For MnFeAs (P4/nmm), I searched for the biaxial strain in the (001) plane that gives a volume per atom of 13.035 Å³ within 0.010 Å³, using calculations with PBEsol in Quantum ESPRESSO. Runs were possible only at 0, +0.5, +1 and +1.5 %, so I had to choose from these values.

My first run, at 0 %, gave 12.857 Å³. Because stretching a crystal usually gives it more volume, and my value was too low, I tried +0.5 % next and obtained 12.947 Å³. The straight line through the two most recent points meets the target at about +0.99 %, so I chose +1 % as the nearest possible setting. This gave 13.031 Å³. The result is within the tolerance, which ended the search after three runs.

The table below lists all of my runs in the order I made them.

| strain (%) | volume per atom (Å³) |
|---|---|
| 0 | 12.857 |
| 0.5 | 12.947 |
| 1 | 13.031 |